The question is this. At which biaxial strain in the (0001) plane does the volume per atom of LaYB6C6 (R3m) reach 9.847 Å³, within 0.010 Å³? Calculations with PBEsol in VASP will answer it. Runs are possible at -1, 0, +1 and +2 %, and at no other setting.

We begin at 0 %. The result is 9.672 Å³. So far the result is too low. It is known that stretching a crystal usually gives it more volume. The search therefore moves to +2 %. The value there is 9.848 Å³. This lies within the tolerance of the target, so the search ends.